Calculations with SevenNet-0 in SevenNet locate the biaxial strain in the (001) plane at which the volume per atom of Mg3Zn4CdO8 (Pm) comes to 12.992 Å³, accepting a deviation of 0.020 Å³. We compute this quantity only at -1.2, 0, +1.2 and +2.4 %.

The search begins at 0 %, which yields 12.860 Å³. So far the value is too low. The known trend that stretching a crystal usually gives it more volume points toward +1.2 %, and the run there produces 13.000 Å³. With this value inside the tolerance around the target of 12.992 Å³, the search concludes. The runs, interpolated, reach precisely 12.992 Å³ at approximately +1.13 %.